### Matching a target elastic constant C13 across crystals that contain lead

Among 11 crystals that contain lead, we look for an elastic constant C13 of 84.96 GPa, within 2.00 GPa. One candidate at a time, MACE-MPA-0 calculations in MACE give the elastic constant C13. The following table gives the formation energy of the candidates, taken from earlier calculations.

```
candidate	structure	formation energy (eV/atom)
BaSrZrPbO6	P4_2/mmc	-2.582
Ge2SnPb	P-4m2	0.141
BePbS2	R3m	-0.524
GePb5C4	R3m	1.230
BaPbSO2	P4/mmm	-1.396
Sr2HfPbO6	P4/m	-2.685
Li6PbO5	I4mm	-1.746
Ba3ZrPb2O9	P4/mmm	-2.346
CaZr2Pb2	P4/nmm	0.032
Mg4SiPb	R3m	0.055
Cd2Pb3Te4Se	R-3m	-0.412
```

The choice of candidates follows earlier results for crystals that contain lead, in which those with a higher formation energy mostly show a lower elastic constant C13.

First comes Cd2Pb3Te4Se, with a result of 31.37 GPa. Too low, so we pick Sr2HfPbO6, with a lower formation energy of -2.685 eV/atom, and get 86.00 GPa. The search therefore ends with this crystal as the one we are looking for.